A crystal with a minimum direct gap of 1.6 eV, within 0.2 eV, was searched for among 10 crystals that contain nitrogen. To this end, the minimum direct gap was computed with Quantum ESPRESSO, using PBEsol+D3(BJ), for one candidate at a time. The structures used here were obtained from a preceding relaxation with r2SCAN. The mean atomic mass of each candidate, which is already known, is listed in the following table.

```json
[
  {"candidate": "AlN", "structure": "rock salt", "mean atomic mass (u)": 20.5},
  {"candidate": "CdGeN2", "structure": "I-42d", "mean atomic mass (u)": 53.3},
  {"candidate": "Si2N2O", "structure": "Cmc2_1", "mean atomic mass (u)": 20.0},
  {"candidate": "AlN", "structure": "wurtzite", "mean atomic mass (u)": 20.5},
  {"candidate": "GaN", "structure": "zinc blende", "mean atomic mass (u)": 41.9},
  {"candidate": "AlN", "structure": "NiAs type", "mean atomic mass (u)": 20.5},
  {"candidate": "GaN", "structure": "wurtzite", "mean atomic mass (u)": 41.9},
  {"candidate": "Ga3InN4", "structure": "P3m1", "mean atomic mass (u)": 47.5},
  {"candidate": "NaAuC2N2", "structure": "R-3", "mean atomic mass (u)": 45.3},
  {"candidate": "GaN", "structure": "P4_2/mnm", "mean atomic mass (u)": 41.9}
]
```

Earlier results for crystals that contain nitrogen show that those with a higher mean atomic mass mostly have a smaller minimum direct gap. This trend was used to guide the choice of candidates. For AlN (rock salt), the first candidate, the minimum direct gap was calculated as 5.7 eV. The result lay above the target. Accordingly, a candidate with a higher mean atomic mass was selected, namely Ga3InN4 (47.5 u), which gave 0.3 eV. The value being below the target, the next candidate was GaN (zinc blende), which has a lower mean atomic mass (41.9 u). It gave 1.7 eV. Since this result lies within the tolerance, the search was concluded with this crystal.